Using VASP with r2SCAN, runs at several values of the pressure are made until the mean nearest-neighbour distance of Os (hcp) is within 0.0007 Å of 2.6686 Å. Runs are available only at the following settings: 0, 2.5, 5 and 7.5 GPa.

At 2.5 GPa, the starting point, the result is 2.6730 Å. At this point the value is too high. We know that pressure usually brings the atoms closer together. Following that, the next choice is 5 GPa, and the result is 2.6683 Å. This is close enough to 2.6686 Å, so no further runs are needed. By interpolation between the runs, 2.6686 Å exactly corresponds to about 4.84 GPa.